Finding the strain along [010] under uniaxial stress that gives Nb5MoN6 (Amm2) a chosen uniaxial stress

We want the strain along [010] under uniaxial stress at which Nb5MoN6 (Amm2) has a uniaxial stress of 4.16 GPa, give or take 1.00 GPa, and find it with PBE in Quantum ESPRESSO. Only the settings -2, -1, +1 and +2 % are available for runs.

A first calculation at +2 % yields 9.27 GPa.

As more stretching needs more tensile stress, and the result so far is too high, +1 % is tried next. It yields 4.75 GPa.

That is within the tolerance, and the search is complete.